I looked for the biaxial strain in the (010) plane at which La2SO6 (C2/c) has a minimum direct gap of 4.898 eV, within 0.005 eV. The runs used PBE in VASP. Keep in mind that the settings are limited to -0.8, 0, +0.8 and +1.6 %.

At 0 %, the result was 4.930 eV. The value was too high. With one point I didn't know the direction, so I tried -0.8 %. That gave 4.954 eV. Drawing a straight line through the last two points gives about +1.07 %. The closest I could run was +0.8 %, which gave 4.896 eV. This lies within the tolerance of the target. The search took three runs.